Among 9 crystals that contain carbon, we look for an effective electron mass of 0.33 mₑ within 0.01 mₑ, running LDA calculations in FLEUR MaX-R8.1 for one candidate at a time. These calculations start from structures that we relax beforehand with PBEsol.

Earlier calculations give the band gap for each candidate, as the table lists.

```
candidate,band gap (eV)
Si2SnC3 (P3m1),0.726
Si5CN8 (F-43m),2.095
ZrSiC2 (R3m),0.924
GeC (zinc blende),1.582
CdSiCS (P3m1),0.518
SiSnC2 (P6_3mc),1.602
Mg2C (antifluorite),0.760
SiC (zinc blende),1.312
GeC (R-3m),0.469
```

Earlier results for crystals that contain carbon show that those with a larger band gap mostly have a larger effective electron mass, and this guides the choice.

Our first calculation, for SiC, yields an effective electron mass of 0.29 mₑ. The result is too low, so we move to a crystal with a larger band gap: GeC (zinc blende), with 1.582 eV. It gives 0.33 mₑ. This is the crystal in question, and the search ends after two runs.